# A target minimum optical phonon frequency among crystals of space group Pnma

Which of 12 crystals of space group Pnma has a minimum optical phonon frequency of 24.4 cm⁻¹, within 3.0 cm⁻¹? We calculate the minimum optical phonon frequency for one candidate at a time, with PBEsol in VASP 6.6.1.

Earlier work gives us the volume per atom for all candidates. The table collects them.

| candidate | volume per atom (Å³) |
|---|---|
| Sr2Pb | 37.6 |
| ThO2 | 13.4 |
| Sr2Ge | 32.5 |
| ZrNiSi | 14.6 |
| BaI2 | 40.3 |
| CsBaBr3 | 39.9 |
| CuAsS | 18.9 |
| Sr2Sn | 36.6 |
| Sr2Si | 32.1 |
| Mg2SiO4 | 10.4 |
| YbH2 | 10.7 |
| AlPt | 15.1 |

The choice follows a trend from earlier results for crystals of space group Pnma: a larger volume per atom mostly comes with a lower minimum optical phonon frequency.

The search begins with YbH2, at a minimum optical phonon frequency of 72.2 cm⁻¹. We need a lower value, so we move to a larger volume per atom. Sr2Si has 32.1 Å³ and gives 61.8 cm⁻¹. Too high. BaI2 has a larger volume per atom, 40.3 Å³. Its result is 24.8 cm⁻¹. That matches the target of 24.4 cm⁻¹, and we stop here after three runs.